The aim of this search is to find the biaxial strain in the (0001) plane at which the strain normal to the plane of FeRuBi2O6 (R3) reaches 3.92 %, within 0.40 %. The question is answered with PBE calculations in the unnamed plane-wave code. The calculations are possible at the settings -2.4, -1.2, +1.2 and +2.4 % and at no others.

At +2.4 %, the first run gives a value of −3.41 %. So far the value is too low. Since a crystal that is stretched in a plane usually gets thinner across it, the next setting should lie on the side that corrects this, and −1.2 % was chosen. It gave 1.85 %. By a linear estimate from the two most recent runs, the target lies at about −2.6 %. The calculation at the nearest available setting, −2.4 %, gives 3.78 %. This is close enough to the target to end the search, which took three runs in total.